# Finding the right pressure for a chosen minimum direct gap in H5C9Cl (P-1)

We look for the pressure that gives H5C9Cl (P-1) a minimum direct gap of 2.60 eV, within 0.03 eV. Each run is a G0W0@PBE calculation in VASP. The atom positions and cell shapes come from an earlier relaxation with r2SCAN+D3(BJ). Runs were possible at a fixed set of settings only. These were 0, 2, 4 and 6 GPa.

A first calculation at 2 GPa gives 2.31 eV.

This falls short of the target. A single run cannot show the trend, so we test 0 GPa. It gives 2.62 eV.

The value is within the tolerance. No further runs are needed.